For Cr2O3 (R-3c), the task is to find the biaxial strain in the (10-10) plane at which the in-plane stress equals 6.379 GPa to within 0.800 GPa. The runs below are rigid-ion Morse calculations done in LAMMPS. You may choose only among -2, -1, +1 and +2 %, since no other settings can be run.

The search begins with a run at -2 %, which gives -8.114 GPa. We know that more stretching needs more tensile stress. With the current value too low, this points to +1 % as the next setting, which gives 3.913 GPa. The last two runs define a straight line, which crosses the target at about +1.6 %. At +2 %, the nearest available setting, the result is 7.708 GPa. The search ends without a match. Between +1 % and +2 % the result passes 6.379 GPa, yet both values stay outside the tolerance. The best available choice is +2 %, which gives 7.708 GPa. A linear estimate places the target at about +1.6 %.